## Tuning the lattice parameter c of LuB2 (P6/mmm) by share of Lu replaced by Zr

Here we look for the share of Lu replaced by Zr at which the lattice parameter c of LuB2 (P6/mmm) equals 3.55 Å, within 0.01 Å, based on PET-OMAD-S calculations in UPET 0.3.1. Runs are available only at the following settings: 0, 33.3, 66.7 and 100 %.

At 0 %, the starting point, the result is 3.76 Å. A first run at the edge of the range gave too high a value. There is nothing further out to try, so the search moves inward to 66.7 %, which yields 3.55 Å. The result lies within the tolerance, and the search is finished.